This search looks for the biaxial strain in the (001) plane at which the density of AlIn7As8 (Pmm2) equals 5.29 g/cm³, with a tolerance of 0.01 g/cm³. The calculations are done with r2SCAN in VASP 6.6.1. Only the settings 0, +1.5, +3 and +4.5 % can be computed.

The first run, at +4.5 %, gives 5.16 g/cm³. The value so far is too low. Since stretching a crystal usually lowers its density, the next setting is +1.5 %. It gives 5.28 g/cm³. This meets the tolerance. The search is complete.